We seek the pressure at which InAs (zinc blende) has a mean nearest-neighbour distance of 2.5751 Å, within 0.0030 Å. The answer comes from GFN1-xTB calculations in tblite 0.8.0. The available settings are 0, 1.5, 3 and 4.5 GPa. No others can be used.

The first run, at 3 GPa, gives 2.5912 Å. The value so far is too high. It is known that pressure usually brings the atoms closer together. The next run therefore used 4.5 GPa and gave 2.5734 Å. The result lies within the tolerance. No further runs are needed. An interpolation between the runs gives about 4.36 GPa for exactly 2.5751 Å.